# Controlling the volume per atom of K2NaGaP2 (Ibam) through the strain along [010] under uniaxial stress

To determine the strain along [010] under uniaxial stress at which K2NaGaP2 (Ibam) attains a volume per atom of 24.73 Å³, within 0.03 Å³, a series of PET-OMAD-S calculations was carried out in UPET. Calculations are available only at -3, -1.5, 0, +1.5 and +3 %, so the search is confined to these settings.

A first run at 0 % produces 25.01 Å³.

It is known that stretching a crystal usually gives it more volume. As the result so far was too high, the search continued with −3 %, yielding 24.74 Å³. This lies within the tolerance, and the search ended there.